Search over strain along [010] under uniaxial stress for a target minimum direct gap of In2SbCl (Pmn2_1)

I wanted to know at which strain along [010] under uniaxial stress the minimum direct gap of In2SbCl (Pmn2_1) reaches 0.460 eV, within 0.008 eV. I answered this with calculations using PBEsol in GPAW. The answer has to come from runs at -2, -1, 0, +1 and +2 %, as I cannot run at any other setting.

A first calculation at −2 % gives 0.539 eV. At the extreme setting used first, the result was too high. I therefore turned to the remaining side and ran −1 %, which gives 0.501 eV.

The linear estimate from the last two runs is about +0.1 %. I used 0 %, the nearest setting available, and it gives 0.463 eV. With this result the search is finished, after three runs in total.